At which biaxial strain in the (010) plane does the mean nearest-neighbour distance of ScAlGaInN4 (Imma) come to 2.1337 Å, within 0.0020 Å? We answer this with PET-OMat-S calculations in UPET. The workflow supports runs at -1.6, -0.8, 0, +0.8 and +1.6 % and at no other settings.

To begin with, we calculate at 0 % and get 2.1448 Å. With the value too high at this point, the physics helps: stretching a crystal usually moves its atoms apart. Following that, the next setting is -1.6 %, which gave 2.1201 Å. A linear estimate based on the last two runs gives about -0.72 %. The closest available choice is -0.8 %, which yields 2.1326 Å. This meets the target of 2.1337 Å within the tolerance, so no further runs are needed.